Which strain along [110] under uniaxial stress gives Ta (bcc) the wanted mean nearest-neighbour distance

The target was a mean nearest-neighbour distance of 2.856 Å for Ta (bcc), within 0.002 Å, reached by varying the strain along [110] under uniaxial stress. The calculations used SevenNet-l3i5 in SevenNet 0.13.0. Runs were possible only at 0, +0.8, +1.6 and +2.4 %.

A first calculation at 0 % returned 2.877 Å. The search opened at an extreme setting. The value there exceeded the target, so the next run moved inward to +1.6 %, which yielded 2.855 Å. This was within the tolerance, and the search for 2.856 Å ended after two runs.